### Finding the biaxial strain in the (0001) plane that gives Hf2WMo3N6 (P3m1) a target density

The density of Hf2WMo3N6 (P3m1) should come to 12.236 g/cm³, within 0.030 g/cm³. Runs with PBEsol in VASP search for the biaxial strain in the (0001) plane that gives it. Settings are limited to -2.25, -1.5, -0.75 and 0 %.

At -1.5 %, the first run gives 12.449 g/cm³. The current result is too high. This points to 0 %, because stretching a crystal usually lowers its density, and the run at 0 % gives 12.174 g/cm³. The target lies between the results at -1.5 % and 0 %, so the next run is at -0.75 %, between them: 12.309 g/cm³. The target of 12.236 g/cm³ falls between the results for -0.75 % and 0 %, and neither is close enough. The best available is 0 %, with 12.174 g/cm³. Interpolating linearly between the two gives about -0.34 %.